**Finding the biaxial strain in the (0001) plane that gives Cd2TeSe (P3m1) a desired mean nearest-neighbour distance**

The question addressed here is at which biaxial strain in the (0001) plane the mean nearest-neighbour distance of Cd2TeSe (P3m1) reaches 2.709 Å, within 0.003 Å, and it is answered by PET-OMat-S calculations in UPET 0.3.1. Calculations are available only at -3, -1.5, 0, +1.5 and +3 %, so the answer can be given only in terms of these settings.

A first calculation at 0 % gives a value of 2.735 Å. The present value is too high. Given that stretching a crystal usually moves its atoms apart, the appropriate step is towards -1.5 %, and the run at that setting returned 2.722 Å.

Drawing a straight line through the two most recent runs places the target at roughly -3.0 %, so the next run is made at the nearest available setting, -3 %, and gives 2.710 Å. The result is thus within the tolerance, which concludes the search after three runs.

The runs described above are collected in the table below, in the order in which they were carried out.

| strain (%) | mean nearest-neighbour distance (Å) |
|---|---|
| 0 | 2.735 |
| -1.5 | 2.722 |
| -3 | 2.710 |